The target is a band gap of 1.977 eV, within 0.200 eV, among 13 films with (110) faces. Each candidate's band gap is calculated in turn with r2SCAN in the unnamed code.

Previous calculations provide the mean nearest-neighbour distance for all candidates, as follows:

| candidate | crystal structure | film | mean nearest-neighbour distance (Å) |
|---|---|---|---|
| AlInP2(110) | Pmc2_1 | 10.4 Å | 2.377 |
| Ba2Sn3O8(110) | C2/m | 17.1 Å | 2.126 |
| WMoN(110) | P2/m | 9.9 Å | 2.102 |
| MgSiP2(110) | I-42d | 16.2 Å | 2.300 |
| GeO2(110) | rutile | 9.4 Å | 1.841 |
| HfO2(110) | Pca2_1 | 7.2 Å | 2.017 |
| LiNi2Sn(110) | Heusler | 8.5 Å | 2.499 |
| Si2N2O(110) | Cmc2_1 | 4.7 Å | 1.627 |
| Al5Ni2PtRu2(110) | P4/mmm | 4.3 Å | 2.477 |
| NiCu2(110) | fluorite | 5.6 Å | 2.308 |
| RuSi(110) | CsCl type | 10.2 Å | 2.473 |
| Ti5Ru4W(110) | P4/mmm | 8.6 Å | 2.593 |
| ScAlN2(110) | P4/mmm | 6.4 Å | 2.063 |

Among films with (110) faces, a larger mean nearest-neighbour distance has mostly gone with a smaller band gap in earlier results. That guided the choice here.

1. I started with WMoN(110). Its band gap comes out as 0.000 eV.
2. The value is too low, so a smaller mean nearest-neighbour distance is needed. GeO2(110), at 1.841 Å, gives 2.071 eV.

So this crystal is the one that was wanted, and no further candidates need to be checked.